### Selecting from point defects in crystals that contain selenium by defect formation energy

Target: a defect formation energy of 1.51 eV ± 0.07 eV, sought among 12 point defects in crystals that contain selenium. Each candidate is a separate PBE calculation in GPAW 26.7.0. The table below lists the maximum shift of a host atom of each candidate, taken from earlier calculations.

| candidate | crystal structure | defect | max. shift of a host atom (Å) |
|---|---|---|---|
| WTeSe | – | Te-on-Se antisite, sheet, cell of 36 atoms | 0.085 |
| Pb2SeS | R-3m | Se vacancy, cell of 27 atoms | 0.079 |
| PdSe2 | Pa-3 | Pd vacancy, cell of 23 atoms | 0.070 |
| GaInSe2 | – | Ga vacancy, sheet, cell of 31 atoms | 1.207 |
| TeSe5 | P1 | Se vacancy (site 1 of 5), cell of 29 atoms | 0.256 |
| Ga2Se2S | P1 | S vacancy (site 2 of 2), cell of 29 atoms | 0.724 |
| Hf3Se2S4 | – | Se vacancy (site 2 of 2), sheet, cell of 26 atoms | 0.330 |
| GeSb2Te2Se2 | – | Se vacancy (6-fold site), sheet, cell of 27 atoms | 0.162 |
| AlGa5Se6 | – | Ga vacancy (site 3 of 3), sheet, cell of 35 atoms | 2.261 |
| Ga2Cu2Se3S | C2 | Ga vacancy, cell of 31 atoms | 0.179 |
| Pt2TeSe3 | – | Te-on-Pt antisite (next to 3 Se and 3 Te), sheet, cell of 24 atoms | 0.382 |
| GeSb2Te3Se | – | Ge-on-Te antisite (next to 3 Ge and 3 Sb), sheet, cell of 28 atoms | 0.247 |

The choice was guided by earlier results for point defects in crystals that contain selenium: where the maximum shift of a host atom is larger, the defect formation energy is mostly higher as well.

First candidate: the Te-on-Se antisite in WTeSe, 0.62 eV.

The value is below the target, so the S vacancy in Ga2Se2S is chosen for its larger maximum shift of a host atom of 0.724 Å. Its result is 2.58 eV.

Draw a straight line through the last two results. It reaches the target near a maximum shift of a host atom of 0.375 Å. The closest remaining candidate is the Te-on-Pt antisite in Pt2TeSe3 (0.382 Å), and it gives 1.51 eV.

This crystal meets the target within the tolerance, and the search finished after three runs.